## How we set the maximum zone-centre phonon frequency without LO shift of MgCl2 (CdI2 type) by changing the biaxial strain in the (0001) plane

The question was at which biaxial strain in the (0001) plane the maximum zone-centre phonon frequency without LO shift of MgCl2 (CdI2 type) would reach 338 cm⁻¹, within 1 cm⁻¹, and we answered it with PET-OMat-S+D3(BJ) calculations in UPET. Only the settings 0, +0.5, +1 and +1.5 % are admissible for the calculations.

To begin with we ran at 0 %, and the result was 348 cm⁻¹.

That first run, at the outermost setting, gave a value that was too high. Nothing lay past it, so we went the other way to +1 %, and the result was 338 cm⁻¹. That fell inside the tolerance, and we were done after two runs.